Crystals that contain hafnium: a search by Debye temperature

Our task is to find, among 11 crystals that contain hafnium, a crystal whose Debye temperature is 361 K, within 10 K. We use MACE-MPA-0 in MACE 0.3.16 and calculate one candidate after another.

The table below lists the volume per atom for each candidate, taken from earlier calculations.

| candidate | volume per atom (Å³) |
|---|---|
| HfTiN2O (I4mm) | 15.93 |
| MgZrHfO5 (Amm2) | 13.82 |
| Sr2HfPbO6 (P4/m) | 14.61 |
| HfSi2GeO8 (P2_1) | 18.33 |
| Hf2NbVO8 (C222) | 13.65 |
| HfTa2NbV2C4 (Pm) | 12.29 |
| Hf2Sn2SeS7 (P1) | 21.06 |
| HfNbV2N4 (P4/mmm) | 10.27 |
| HfSiO4 (I4_1/amd) | 11.00 |
| HfIr3 (Cu3Au type) | 15.67 |
| HfTaWC3 (Imm2) | 11.29 |

Here is a helpful pattern from earlier results: among crystals that contain hafnium, the Debye temperature mostly falls as the volume per atom rises. So we let the volume per atom guide our choice.

1. We begin with HfSi2GeO8, and the result is 292 K.
2. The value is below the target. We move to a smaller volume per atom and pick HfTiN2O, with 15.93 Å³, which gives 348 K.
3. A linear estimate based on the last two results points to a volume per atom of about 15.37 Å³. We pick HfIr3, whose volume per atom of 15.67 Å³ is nearest among the remaining crystals, and get 365 K.

This crystal matches the target of 361 K, so we are done after three runs.